# Screening crystals of space group Fm-3m for a given electron–phonon coupling constant

Which of 12 crystals of space group Fm-3m has an electron–phonon coupling constant of 0.694, within 0.020? The electron–phonon coupling constant is calculated for one candidate at a time, with PBEsol in the unnamed plane-wave code.

The following table shows the Drude plasma energy for each candidate, taken from earlier calculations.

| candidate | Drude plasma energy (eV) |
|---|---|
| NbMo3 | 7.73 |
| V3W | 8.03 |
| CaMg3 | 5.01 |
| TiMo3 | 7.53 |
| YMg3 | 4.59 |
| TiZn3 | 3.75 |
| SrMg3 | 4.40 |
| Nb3W | 8.73 |
| Nb3Ru | 5.94 |
| Nb3Mo | 8.76 |
| TaMo3 | 7.38 |
| Ta3W | 8.56 |

Earlier results for crystals of space group Fm-3m show that those with a higher Drude plasma energy mostly have a larger electron–phonon coupling constant. This trend guided the choice of candidates. First, TiMo3 is tried. It gives an electron–phonon coupling constant of 0.342. The result is below the target. So the next candidate has a higher Drude plasma energy: Nb3Mo, at 8.76 eV. It gives 0.681. This crystal is therefore the one sought.